# Searching among sheets that contain platinum for a prescribed band gap

We search 13 sheets that contain platinum for one with a band gap of 0.23 eV to within 0.05 eV, computing each candidate in turn with LDA in SIESTA 5.4.2.

Earlier calculations give the mean nearest-neighbour distance of each candidate:

```
candidate	form	mean nearest-neighbour distance (Å)
PtSnS4	3 layers	2.415
ZrPtSnSe6	single layer	2.571
Pt3SnSe6S2	single layer	2.466
Nb2Pt2Te4SeS3	single layer	2.519
PtO2	single layer	2.016
Pt2TeSe3	2 layers	2.560
PtSn2S6	single layer	2.461
TaPtSeS3	single layer	2.414
Pt2Se3S	single layer	2.443
HfPtTe2S2	single layer	2.518
PtSn3Se6S2	single layer	2.538
NbPtTe2Se2	single layer	2.594
PtSe2	parallel, Se over a deeper Se	2.515
```

Earlier results for sheets that contain platinum show that a larger mean nearest-neighbour distance mostly goes with a smaller band gap, which guides the choice of candidates.

We start with Pt2TeSe3, which gives 0.00 eV. This is too low, so a crystal with a smaller mean nearest-neighbour distance follows: PtSe2, with 2.515 Å. It gives 0.22 eV. The search concludes with this crystal, which matches the target.